The question is which biaxial strain in the (110) plane brings the density of TiAg (P4/nmm) to 7.331 g/cm³, within 0.004 g/cm³. Each run uses EAM in LAMMPS. The search is limited to runs at -0.8, 0, +0.8 and +1.6 %.

A first calculation at +0.8 % yields 7.277 g/cm³. The value so far is too low. Since stretching a crystal usually lowers its density, the next run uses 0 %, which gives 7.305 g/cm³. A straight line through the last two runs reaches the target at about -0.74 %. The nearest available setting, -0.8 %, gives 7.334 g/cm³. That meets the target of 7.331 g/cm³ within tolerance. The search stops here, after three runs.